Finding the biaxial strain in the (001) plane that gives TaAs (I4_1md) a chosen in-plane stress

The question here is which biaxial strain in the (001) plane gives TaAs (I4_1md) an in-plane stress of 2.3 GPa, to within 0.4 GPa. Calculations with MACE-MPA-0, run in MACE 0.3.16, are used to answer it. We can perform runs at -1, -0.5, +0.5 and +1 %, but at no other settings.

Run 1 is made at -0.5 %. It gives -2.1 GPa.

The present result is too low, and more stretching needs more tensile stress. This points to +0.5 % as the next setting. There the value comes out at 2.1 GPa.

With this the target of 2.3 GPa is met within the tolerance, and the search is complete.